Here the question was which of 12 crystals of two elements reaches a longitudinal speed of sound of 3.7 km/s, to within 0.1 km/s. The candidates were done one after another with MACE-MPA-0 in MACE 0.3.16.

Earlier calculations give the volume per atom for every candidate, listed here:

| candidate | volume per atom (Å³) |
|---|---|
| Mg7Nb (Fm-3m) | 21.371 |
| NiRu5 (P-6m2) | 13.476 |
| TiMo (Cmmm) | 15.984 |
| CdTe (rock salt) | 28.993 |
| FeW3 (Fm-3m) | 15.015 |
| MnFe3 (P2/m) | 11.357 |
| In3Ir2 (P-3m1) | 20.030 |
| GeC (wurtzite) | 12.420 |
| Ge9Sn (R3m) | 24.476 |
| CoPd5 (C2/m) | 14.875 |
| Ge5Sn3 (P-43m) | 27.377 |
| ZnTe (zinc blende) | 29.864 |

A helpful pattern from earlier work on crystals of two elements is that those with a larger volume per atom mostly have a lower longitudinal speed of sound. We can use that to decide which candidate to try.

The first candidate is GeC, and its longitudinal speed of sound comes out at 7.5 km/s. This is more than the target, which points toward a larger volume per atom. ZnTe, with 29.864 Å³, gives 3.7 km/s. That is close enough to 3.7 km/s, so the search stops with this crystal.